## A crystal with a target Fermi velocity from a set of crystals of space group C222

The aim is to find which of 8 crystals of space group C222 has a Fermi velocity of 5.8 ×10⁵ m/s, within 0.2 ×10⁵ m/s. The Fermi velocity is calculated with PBEsol in VASP, one candidate at a time.

Each candidate's volume per atom, as obtained in earlier calculations, is given in the table.

```
candidate,volume per atom (Å³)
InAlSb2,24.9
SiGeSn2,21.8
SiGePb2,24.2
InPd2Ge,17.0
In2SbAs,24.5
InBSb2,21.8
Ti2SiGe,16.0
AlPd2Ge,15.1
```

For crystals of space group C222, earlier results show volumes per atom and Fermi velocities rising together in most cases, and the choice of candidates follows this.

The search begins with InAlSb2, at 10.3 ×10⁵ m/s. This is too high, so a crystal with a smaller volume per atom is next: InPd2Ge, at 17.0 Å³. It gives 5.8 ×10⁵ m/s. With the target of 5.8 ×10⁵ m/s met within tolerance, this crystal ends the search. In total, two runs were made.